The question: at which biaxial strain in the (100) plane does the density of Si3Ge9Sn4 (Cm) reach 5.067 g/cm³, within 0.010 g/cm³? Calculations with GFN1-xTB in tblite 0.8.0 answer it. Only the settings -3, -2, -1 and 0 % are open to us.

The search starts at 0 %, which gives 4.944 g/cm³. So far the value is too low. We know that stretching a crystal usually lowers its density. The search therefore moves to -1 %. The result is 5.008 g/cm³. The last two runs define a straight line. That line hits the target at roughly -1.9 %. The run at -2 %, the nearest setting, gives 5.072 g/cm³. That result is close enough to the target of 5.067 g/cm³. The search stops here.

For reference, the next table gathers all of these runs in the order in which they were done.

```
strain (%)  density (g/cm³)
0                     4.944
-1                    5.008
-2                    5.072
```